Using SevenNet with SevenNet-0, the workflow calculates the change in volume per atom of 14 zinc-doped crystals one by one until it finds a value of 3.94 %, within 0.10 %.

Each candidate's distance to the site's neighbours has been calculated before, and the table below summarizes these results.

| candidate | crystal structure | defect | mean distance to neighbours (Å) |
|---|---|---|---|
| Pt5Rh3 | I4/mmm | Zn-doped, cell of 32 atoms | 2.76 |
| ErYCu2 | Heusler | Zn-doped, cell of 32 atoms | 3.02 |
| AlGa2InO6 | R3 | Zn-doped, cell of 40 atoms | 2.15 |
| Si | Cmcm | Zn-doped, cell of 60 atoms | 2.43 |
| NaBiSeS | R3m | Zn-doped, cell of 28 atoms | 2.85 |
| Al4Ga3Sb3As4 | R3m | Zn-doped, cell of 42 atoms | 2.57 |
| Al2SiO5 | Pnnm | Zn-doped, cell of 32 atoms | 2.10 |
| BP | wurtzite | Zn-doped, cell of 72 atoms | 2.27 |
| BN | wurtzite | Zn-doped, cell of 36 atoms | 1.84 |
| Al2GaInSb4 | P-4m2 | Zn-doped, cell of 32 atoms | 2.68 |
| Pt2Si3 | P6_3/mmc | Zn-doped, cell of 30 atoms | 2.67 |
| Al3Ga2 | C2/m | Zn-doped, cell of 30 atoms | 2.89 |
| WSiGe | I4mm | Zn-doped, cell of 27 atoms | 2.69 |
| ScAlIn2O6 | R3 | Zn-doped, cell of 40 atoms | 2.15 |

Earlier results for zinc-doped crystals indicate that a larger distance to the site's neighbours mostly goes with a smaller change in volume per atom, and the workflow uses this to choose among the candidates.

1. The first candidate is Zn-doped Al3Ga2, whose change in volume per atom comes out as -0.37 %.
2. Since the result lies below the target, a crystal with a smaller distance to the site's neighbours is taken next: Zn-doped BN, at 1.84 Å, which gives 3.92 %.

Since the result lies within the tolerance around the target of 3.94 %, this crystal is the one sought, and the search is complete.